Finding which of the 10 crystals of four elements has an effective hole mass of 0.989 mₑ, within 0.030 mₑ, meant calculating the candidates one after the other, which I did with SCAN in VASP 6.6.1. The geometries come from an earlier relaxation with PBE+D3(BJ), not from these calculations.

From earlier calculations, the minimum direct gap of each candidate is already known, as the table below shows.

```
candidate	structure	minimum direct gap (eV)
WMoSe2S2	P-6m2	1.2
Pt2SnSe3S3	Cm	1.1
Al4Te2SeS	P3m1	1.7
VReTeS3	Pmn2_1	0.8
Ga4Te2SeS	Pm	0.8
Ga4Te2SeS	P3m1	0.4
In4Te2SeS	Pm	0.5
ScSbTe2Se	P2_1/m	0.9
MgAl2Se2S2	R-3m	3.0
Zr2BrN2Cl	R3m	2.4
```

Earlier results for crystals of four elements show that those with a larger minimum direct gap mostly have a larger effective hole mass, and I used this to guide the choice.

The search began with Ga4Te2SeS (Pm), at 0.254 mₑ. The value fell short, so I went on to Zr2BrN2Cl, whose minimum direct gap of 2.4 eV is larger. It came out at 0.991 mₑ. This is therefore the crystal the search was meant to find, reached after two runs.